Question: which of these 11 crystals that contain lithium reaches a mean nearest-neighbour distance of 2.18 Å, within 0.02 Å? I answer it by calculating candidates one by one with SevenNet-l3i5 in SevenNet.

For every candidate the mean atomic mass is known beforehand:

| candidate | mean atomic mass (u) |
|---|---|
| LiAsO3 (R-3) | 25.97 |
| Li3InS2 (Cmme) | 33.29 |
| Li3SbO3 (I-43m) | 27.23 |
| LiCoAs (P4/nmm) | 46.93 |
| LiAu7O4 (C2/m) | 120.81 |
| LiNbO2 (P6_3/mmc) | 32.96 |
| LiNbO3 (Cmcm) | 29.57 |
| LiTlRu2 (I4/mmm) | 103.36 |
| NaLi2F3 (P2/m) | 15.64 |
| LiSbO3 (R-3) | 35.34 |
| Na2LiBiO4 (P-6m2) | 40.74 |

Earlier results for crystals that contain lithium show that those with a higher mean atomic mass mostly have a larger mean nearest-neighbour distance. I use this to choose the next candidate.

My first choice is NaLi2F3, which gives 2.12 Å. The value is too low, so the next candidate is LiAsO3, with a higher mean atomic mass of 25.97 u. It yields 1.89 Å. The value for LiAsO3 moved the wrong way. The mean atomic mass is clearly not the only thing that counts, and I continue. To bring the value up I need a higher mean atomic mass, so I calculate LiCoAs (46.93 u) and find 2.46 Å. Linear estimate: a mean atomic mass of about 36.63 u. Among the remaining crystals LiSbO3 is closest, with 35.34 u, and I find 2.02 Å. A straight line through the last two results puts the target at a mean atomic mass of about 39.55 u. Of the crystals left, Na2LiBiO4 comes nearest (40.74 u), and it gives 2.19 Å. This crystal is the answer, and I need no further candidates.